A maximum atomic spin moment of 2.828 μB, within 0.100 μB, is the target for a search among 10 films with (010) faces. The calculations use PBE in Quantum ESPRESSO, one candidate after another.

The mean nearest-neighbour distance of each candidate is known from earlier calculations and is listed below.

```
candidate       crystal structure                     film  mean nearest-neighbour distance (Å)
FeCoB2(010)                Pmc2_1                   11.8 Å                               1.9282
Ti2CrN3(010)                 Immm                    6.3 Å                               2.0468
Mn2Fe3Co5(010)                  –  10 Å, Mn at the surface                               2.4196
FeCo(010)                  P2_1/m                   10.0 Å                               2.4027
VBiN2F2(010)                 Cmmm                   11.3 Å                               2.0000
MnIrSi(010)                  Pnma                    7.7 Å                               2.4377
Cr2AsP(010)                     –    7 Å, P at the surface                               2.3839
CoNiCu(010)                  Imm2                    9.0 Å                               2.4510
TiRuO4(010)                  Cmmm                    6.7 Å                               1.8916
CrAs(010)                       –   7 Å, As at the surface                               2.4685
```

Among films with (010) faces, a larger mean nearest-neighbour distance has mostly gone with a larger maximum atomic spin moment in earlier results, and the search uses this as a guide.

The calculation for FeCoB2(010) comes first and yields 2.262 μB. The result is too low. A crystal with a larger mean nearest-neighbour distance follows, Ti2CrN3(010) at 2.0468 Å, and gives 2.380 μB. The value is too low. With a larger mean nearest-neighbour distance of 2.3839 Å, Cr2AsP(010) is next and gives 2.614 μB. This is too low, so the next candidate has a larger mean nearest-neighbour distance: MnIrSi(010), at 2.4377 Å. It gives 3.586 μB. A straight line through the last two results puts the target at a mean nearest-neighbour distance of about 2.3957 Å. Of the crystals left, FeCo(010) comes nearest (2.4027 Å) and gives 2.796 μB. Its result meets the target of 2.828 μB within the tolerance, and the search among the crystals ends.